The aim is to find the biaxial strain in the (001) plane at which SrSe (rock salt) has a minimum direct gap of 3.456 eV, to within 0.010 eV. The runs use HSE06 in VASP 6.6.1. Before these calculations, the structures were relaxed with PBEsol. The settings available for the runs are -3.6, -2.4, -1.2 and 0 %, and no others.

The first run, at 0 %, gives 3.687 eV. The value from the first run, made at the extreme setting, is too high. With only one direction left, we take −2.4 % next. The result is 3.541 eV. Following a straight line through the two latest results, the target should lie near −3.8 %. The run at −3.6 %, the nearest setting, gives 3.456 eV. This meets the target of 3.456 eV within the tolerance. The search is complete.